Screening crystals that contain cadmium for a given band gap

Which of these 11 crystals that contain cadmium comes to a band gap of 2.9 eV, within 0.1 eV? Each is calculated in turn with PBE0 using VASP 6.6.1. Before these calculations, the crystal structures had been relaxed with PBEsol. The mean atomic mass of each candidate is already known and listed below.

```
candidate,structure,mean atomic mass (u)
ZnCd2SeS2,P3m1,72.2
Sc4ZnCdO8,F-43m,34.7
CdSnO3,Pnma,55.8
MgCdTeSe,P3m1,85.8
ZnCdTe2,P3m1,108.2
Mg3Cd3As4,P-42m,71.0
MgCdSeS,P3m1,61.9
Cd2TeSe,R3m,107.8
Cd4TeSe2S,P3m1,95.9
HgCdTe2,R3m,142.1
ZnCd3Te4,P-43m,114.1
```

Within crystals that contain cadmium, earlier results link a higher mean atomic mass to a smaller band gap in most cases. This points the search to the next candidate.

The calculation for MgCdTeSe, the first candidate, gives 2.4 eV. Too low. The next candidate should have a lower mean atomic mass, so we take ZnCd2SeS2 (72.2 u). Its result is 2.9 eV. That settles the search: this crystal is the one wanted.